Target: an electron affinity of 1.84 eV (tolerance 0.10 eV) among 9 films with (001) faces that contain oxygen. I run PBE in CP2K on one candidate after another. Structure relaxation was done earlier, with PBEsol. Earlier calculations give the following band gap for the candidates:

| candidate | crystal structure | film | band gap (eV) |
|---|---|---|---|
| LaScO3(001) | Pnma | 11.3 Å | 3.715 |
| ScAlO3(001) | Pnma | 4.9 Å | 3.382 |
| HfO2(001) | rutile | 8.0 Å | 3.316 |
| Ti2GeSnO8(001) | Immm | 9.8 Å | 1.261 |
| GeO2(001) | Pbcn | 7.2 Å | 1.988 |
| Al2O3(001) | C2/m | 21.9 Å | 2.837 |
| ZrSeO(001) | P2_13 | 8.7 Å | 1.465 |
| ScTaO4(001) | P2/c | 10.2 Å | 3.375 |
| SiGeO4(001) | C2 | 19.0 Å | 2.812 |

For films with (001) faces that contain oxygen, earlier results suggest that the electron affinity is mostly smaller where the band gap is larger. I pick candidates on that basis.

First candidate: GeO2(001). Its electron affinity comes out as 5.58 eV.

Above target, so I go to LaScO3(001), with a larger band gap of 3.715 eV, and get 1.78 eV.

This is the crystal I was looking for, and the search ends after two runs.